**WB (Cmcm): solving for the pressure at a wanted Fermi velocity**

Calculations with r2SCAN in GPAW were used to find the pressure at which the Fermi velocity of WB (Cmcm) is 7.296 ×10⁵ m/s, within 0.040 ×10⁵ m/s. There are no runs outside 0, 5, 10 and 20 GPa, so intermediate settings cannot be checked.

At 0 GPa the result is 7.008 ×10⁵ m/s. Result of the first run is too low, and it was taken at the outermost setting. The search therefore continues on the only side left, with 5 GPa, giving 7.116 ×10⁵ m/s. The last two runs, joined by a straight line, reach the target at roughly 13.3 GPa. At 10 GPa, the nearest possible setting, the result is 7.220 ×10⁵ m/s. Right direction, too short. Going further, to 20 GPa, gives 7.416 ×10⁵ m/s. No setting hits the target. 10 GPa and 20 GPa are neighbours and bracket 7.296 ×10⁵ m/s, but neither result is within the tolerance. The closest is 10 GPa, at 7.220 ×10⁵ m/s. Linear interpolation between the two puts the target at about 13.9 GPa.